Search among crystals with the fluorite structure for a target formation energy

To identify which of 9 crystals with the fluorite structure had a formation energy of −1.041 eV/atom within 0.020 eV/atom, the candidates were calculated individually with PBE+D3(BJ) in VASP 6.6.1.

Previously calculated values of the volume per atom for the candidates were as follows.

```
candidate  volume per atom (Å³)
ZrSe2                      23.1
HfSe2                      22.7
CuCl2                      18.8
SrH2                       16.3
TaS2                       17.8
CaH2                       12.8
CdCl2                      23.0
ZrS2                       19.8
AgF2                       13.2
```

For crystals with the fluorite structure, previous results indicated that the volume per atom and the formation energy mostly moved in opposite directions, those with a larger volume per atom having a lower formation energy. This informed the selection.

The search began with CaH2, which gave a formation energy of −0.605 eV/atom. The value lay above the target, so the search moved to a larger volume per atom. For TaS2, with 17.8 Å³, the calculation gave −0.623 eV/atom. To lower the result, a candidate with a larger volume per atom was selected, namely HfSe2 (22.7 Å³). It gave −0.966 eV/atom. As the value exceeded the target, the next candidate was ZrSe2, whose volume per atom was larger at 23.1 Å³. The result was −1.043 eV/atom. The crystal was therefore the one sought, and the search concluded.